Finding the biaxial strain in the (010) plane that gives MgZn2O3 (Cm) a chosen density

My aim was to find the biaxial strain in the (010) plane for which the density of MgZn2O3 (Cm) comes to 4.738 g/cm³ with an accuracy of 0.006 g/cm³. I did this with rigid-ion Morse in LAMMPS. The settings available to me were -1, 0, +1 and +2 %, and no others.

For a starting point I chose +2 %. This gave 4.695 g/cm³.
Because stretching a crystal usually lowers its density, and my value was too low, I tried 0 % next and obtained 4.774 g/cm³.
A straight line through the last two runs reaches the target at about +0.9 %. The nearest setting I could use was +1 %, and it gave 4.736 g/cm³.
That is close enough to the target of 4.738 g/cm³, and the search ended after three runs.